This section identifies which of 13 crystals that contain chlorine reaches a minimum direct gap of 2.527 eV to within 0.200 eV. Each candidate is calculated in turn with HSE06@PBE in GPAW. The geometries entering these calculations had been relaxed with r2SCAN.

The mean atomic mass, known beforehand for all candidates, is given in the table below.

```
candidate             mean atomic mass (u)
Cs6Se2ICl (P-6m2)                      112
Ba2NCl (R-3m)                           81
Cs2AgBiCl6 (Fm-3m)                      80
SrClF (P4/nmm)                          47
Cs4ZnHgCl8 (Pm)                         77
TaClO2 (P4/mmm)                         62
BaPCl (Cc)                              68
Cs2Sn2BrCl5 (I4/mmm)                    76
NaCl (rock salt)                        29
CdHClO (P6_3mc)                         41
RbCdCl3 (P6_3mc)                        61
CsAgCl2 (P4/nmm)                        78
Cs2AgSbCl6 (Fm-3m)                      71
```

The choice of candidates follows a trend from earlier results for crystals that contain chlorine: a higher mean atomic mass mostly comes with a smaller minimum direct gap.

The calculation begins with Cs4ZnHgCl8 and yields 4.463 eV.

Since the result exceeds the target, the next candidate has a higher mean atomic mass. This is Cs6Se2ICl (112 u), which gives 2.599 eV.

The search is thus complete after two runs, with this crystal as the result.